# Which isotropic strain gives ZnO (wurtzite) the required pressure

The task is to find the isotropic strain at which the pressure of ZnO (wurtzite) reaches 9.92 GPa, within 0.60 GPa. PBE calculations in the unnamed code provide the answer. We can run calculations only at -3, -2.4, -1.8 and -1.2 %.

A first calculation at -2.4 % returns 11.03 GPa.

The current result is too high, and compressing the lattice raises the pressure. The search therefore tries -1.2 % next and obtains 5.06 GPa.

The target lies between the results at -2.4 % and -1.2 %, so the next run uses -1.8 %, between them. It gives 7.92 GPa.

The search ends without a match. Settings -2.4 % and -1.8 % are neighbours and bracket the target of 9.92 GPa, yet both results fall outside the tolerance. Setting -2.4 % comes closest with 11.03 GPa. Linear interpolation between the two places the target at about -2.19 %.